**Selecting from crystals of space group Cm by longitudinal speed of sound**

Which of 13 crystals of space group Cm has a longitudinal speed of sound of 3.161 km/s, within 0.200 km/s? The longitudinal speed of sound is calculated with MACE-MPA-0 in MACE, one candidate at a time.

For all candidates the mean atomic mass is known beforehand:

```
candidate       mean atomic mass (u)
Co2NiRuSi8                      41.9
Mg3Zn3Al3GaO12                  27.8
GaCd2CuSe4                      84.2
ZnCdGe2O4                       48.4
Na4SiGeO6                       24.1
HfGe2SnO8                       47.5
Mg3CuO4                         25.1
Ga6Sb5As                        91.8
Al2Ga3InN6                      38.5
Al5CoAg                         43.1
Ta2Nb4O15                       46.4
Ta2Nb2AsP3                      89.4
ZnHgSe2                        106.0
```

For crystals of space group Cm, earlier results link a higher mean atomic mass to lower values of longitudinal speed of sound in most cases, which guides the choice of candidate.

The first candidate is GaCd2CuSe4, with a longitudinal speed of sound of 3.481 km/s. This is above the target. A candidate with a higher mean atomic mass should help, and Ga6Sb5As has one, at 91.8 u. Its result is 3.973 km/s. The step to Ga6Sb5As went away from the target despite the rule of thumb. Since the mean atomic mass is not all that counts, the search goes on. To lower the result, the next crystal has a higher mean atomic mass: ZnHgSe2, 106.0 u, giving 3.263 km/s. This is the crystal that was looked for, and the search ends.